Tuning the volume per atom of Co7Pd6Pt (P4/mmm) by pressure

At which pressure does the volume per atom of Co7Pd6Pt (P4/mmm) come to 12.716 Å³, within 0.040 Å³? Calculations with PBEsol, run in VASP, are used to settle this. Runs are possible only at the following settings: 0, 4, 8, 12 and 16 GPa.

A first calculation at 16 GPa yields 11.928 Å³. The latest result is too low. The next setting is taken from the side indicated by the fact that pressure lowers the volume per atom, so the search proceeds to 12 GPa, where the value is 12.099 Å³. Drawing a straight line through the two most recent results puts the target near −2.4 GPa, so the next run uses the closest available setting, 0 GPa, and obtains 12.716 Å³. This result lies within the tolerance around the target of 12.716 Å³, so the search stops here after three runs.